The strain along [11-20] under uniaxial stress required for the minimum direct gap of Se (P3_121) to reach 1.24 eV, within a tolerance of 0.01 eV, is located by a series of r2SCAN+D3(BJ) runs in GPAW. No settings other than 0, +1.5, +3 and +4.5 % were available for the calculations.

The search is started at 0 %, where 1.22 eV is obtained. The value from the first run at an extreme setting was found to be too low, which left settings on one side only. +3 % was taken next and gave 1.27 eV. Linear estimation based on the last two runs gives a setting of about +1.2 %. The run at +1.5 %, the closest available, results in 1.24 eV. The result falls within the tolerance, and the search was terminated at this point.